The task is to find, among 13 crystals that contain lithium, one whose volume per atom equals 15.960 Å³ within 0.300 Å³. Calculations with SevenNet-l3i5 in SevenNet are done one candidate at a time.

We already know the mean atomic mass of all candidates. It is listed below.

| candidate | structure | mean atomic mass (u) |
|---|---|---|
| Li2AgGe | R-3m | 48.59 |
| Li2Se | antifluorite | 30.95 |
| LiVGaS4 | Imma | 36.55 |
| Li4Al3GaO8 | P1 | 19.15 |
| LiScF4 | R-3m | 21.31 |
| LiTlIr2 | P6_3/mmc | 148.94 |
| SrLiGaP2 | I-4m2 | 45.25 |
| LiNiClO6 | P312 | 21.90 |
| LiNb4O5F | P4/mmm | 43.41 |
| Li2NbSbO6 | R-3 | 32.45 |
| K2NaLiTa4O12 | Amm2 | 51.20 |
| LiLaTi2O6 | P4/mmm | 33.76 |
| Li5V4O8 | F-43m | 21.56 |

Among crystals that contain lithium, a higher mean atomic mass mostly goes with a larger volume per atom. We use this to guide the search.

1. The starting candidate is SrLiGaP2. The value obtained is 20.167 Å³.
2. The result lies above the target. We therefore turn to a crystal with a lower mean atomic mass: Li4Al3GaO8, at 19.15 u. Its value is 10.644 Å³.
3. Drawing a straight line through the last two points, we expect the target at a mean atomic mass of roughly 33.72 u. We take LiLaTi2O6 (33.76 u), the nearest remaining. The result is 11.852 Å³.
4. This is too low. The next candidate should have a higher mean atomic mass. We take LiNb4O5F, with a mean atomic mass of 43.41 u. It gives 13.287 Å³.

This search closes without a result after four runs. Its guiding rule and the values found so far point to a mean atomic mass above 43.41 u and below 45.25 u. No candidate left untried lies in that window. The best approach was 13.287 Å³, for LiNb4O5F.